Using PBEsol in Quantum ESPRESSO, we calculate the mean nearest-neighbour distance of 14 crystals that contain vanadium one by one until a value of 2.5796 Å, within 0.0300 Å, is found.

Before the search begins, the mean atomic mass is known for all candidates. The values are listed below.

| candidate | structure | mean atomic mass (u) |
|---|---|---|
| Ba2VBiN4 | P4mm | 73.8 |
| V3InN4 | Pm-3m | 40.5 |
| TiVO4 | Cmmm | 27.1 |
| LiVMnO4 | Cmcm | 25.3 |
| VW2CN2 | Amm2 | 76.4 |
| V2InTlO6 | R-3 | 51.7 |
| TiVSi2 | Immm | 38.7 |
| TiVO4 | P2_1/m | 27.1 |
| VC | WC type | 31.5 |
| Ti3VC2N2 | R3m | 30.8 |
| Rb2KVF6 | Fm-3m | 37.5 |
| VIr3 | Cu3Au type | 156.9 |
| V2W2BC3 | Cm | 64.6 |
| Nb5VPt2 | P-4m2 | 113.2 |

The search is guided by a trend seen in earlier results for crystals that contain vanadium, namely that those with a higher mean atomic mass mostly also have a larger mean nearest-neighbour distance. For V2InTlO6, the first candidate, the calculation yields 1.7715 Å. Since the value is too low, we choose VIr3, which has a higher mean atomic mass of 156.9 u. The calculation yields 2.6829 Å. Since the value is too high, we choose Nb5VPt2, which has a lower mean atomic mass of 113.2 u. The calculation yields 2.5969 Å. Since the result falls within the tolerance, the search ends with this crystal.